This section finds the biaxial strain in the (111) plane at which LuAu (CsCl type) has a mean nearest-neighbour distance of 3.017 Å, within 0.005 Å. The runs use PET-OMat-S in UPET. The available runs are limited to -3, -2, -1 and 0 %.

The first setting is 0 %. It gives 3.053 Å. So far the value is too high. It is known that stretching a crystal usually moves its atoms apart. The search therefore moves to -2 %, which gives 3.007 Å.

The target lies between the results at -2 % and 0 %. So the next run is at -1 %, between the two. It gives 3.030 Å. Neither -2 % nor -1 % reaches 3.017 Å within the tolerance, though the target lies between their results. These two settings are neighbours, so no setting fits. Of the two, -2 % is closer, with 3.007 Å. A straight line through both results meets the target near -1.6 %.